Here the thickness of a film with (001) faces is varied until the minimum direct gap of Na2S (Pnma) comes to 2.88 eV, allowing 0.01 eV either way. Each run is an HSE06@PBE calculation in GPAW. The atomic positions and cell shapes were taken from a prior PBEsol relaxation. Runs can be set up at 4.2, 8.3, 12.5 and 16.6 Å, but not at any setting other than these.

The first run, at 16.6 Å, gives 2.90 eV. At an end of the range, the first value was too high. There is nothing further out to try, so the search steps inward to 8.3 Å, where the value is 2.83 eV. The target lies between the results at 8.3 Å and 16.6 Å, so the next run is at 12.5 Å, between the two. It gives 2.88 eV. That falls within the tolerance around the target, which ends the search.